The task is to find the pressure at which the lattice parameter a of InCuSe2 (P-4m2) reaches 4.0905 Å, within 0.0020 Å. Calculations with PBEsol in Quantum ESPRESSO 7.5 answer it. The search is limited to 0, 0.5, 1, 1.5 and 2 GPa. Runs cannot be made at any other setting.

The opening run uses 0.5 GPa. It yields 4.0866 Å.

The value so far is too low. It is known that pressure usually shortens the lattice parameters. The next setting is therefore 0 GPa. It gives 4.0970 Å. The search ends without a match. The results for 0 GPa and 0.5 GPa bracket 4.0905 Å. No setting lies between them. Neither is close enough. The best is 0.5 GPa, which gives 4.0866 Å. A line through both results crosses the target near 0.31 GPa.